Search over biaxial strain in the (0001) plane for LaGa2 (P6/mmm). Goal: density = 6.29 g/cm³ within 0.01 g/cm³. Runs: r2SCAN, GPAW 26.7.0. Runs are available only at -0.75, 0, +0.75 and +1.5 %.

First run at 0 % gives 6.42 g/cm³.

+1.5 % was chosen next because stretching a crystal usually lowers its density and the value so far is too high. It gives 6.29 g/cm³. That meets the tolerance. No further runs needed.